**The volume per atom of crystals that contain tin and a search for a chosen value**

I tried to identify which of 13 crystals that contain tin has a volume per atom matching 18.4 Å³ within 0.6 Å³. For this I ran SevenNet-l3i5 calculations in SevenNet, one candidate at a time. Before calculating anything, I listed the known mean atomic mass of every candidate.

```
candidate,structure,mean atomic mass (u)
NiAu2PdSn4,P-3m1,129.24
SiGeSn2O8,Immm,38.84
Ge3Sn4Pb,P3m1,112.49
BaSrSnO4,Cmc2_1,58.24
Cu3Sn,P6_3/mmc,77.34
Sc3SnC,Pm-3m,53.12
Si3Sn,Pm,50.74
CuSnO3,R32,46.05
Si9Sn7,R3m,67.73
SnTeO4,Cmmm,51.72
SnPbSeO2,P4/mmm,87.38
SnSiO4,P2,35.13
SnC2O6,C2,26.53
```

My choice was guided by a trend in earlier results for crystals that contain tin: those with a higher mean atomic mass mostly also have a larger volume per atom. The search started with Cu3Sn, whose volume per atom turned out to be 14.5 Å³. This was too low, so I chose a crystal with a higher mean atomic mass next: Ge3Sn4Pb, whose mean atomic mass is 112.49 u. It gave 31.8 Å³. Using the last two results for a linear estimate, I expected the target at a mean atomic mass of about 85.26 u. Among the remaining crystals, SnPbSeO2 with 87.38 u was the nearest, and its result was 18.8 Å³. That meets the target of 18.4 Å³ within the tolerance, so this is the crystal I wanted, found after three runs.